This entry records a search over biaxial strain in the (001) plane for Sb4Te3Se3 (P2/m). The target is a mean nearest-neighbour distance of 2.857 Å, within 0.002 Å, and each run is an r2SCAN+D3(BJ) calculation in VASP. The available runs cover -1, 0, +1 and +2 % and nothing in between.

Starting at 0 %, I obtain 2.867 Å. At this point the value was too high, and it is known that stretching a crystal usually moves its atoms apart. Following that, I tried -1 %, which gave 2.856 Å. That is within the tolerance, so I ended the search here after two runs. By interpolation between runs, the value would be exactly 2.857 Å at about -0.91 %.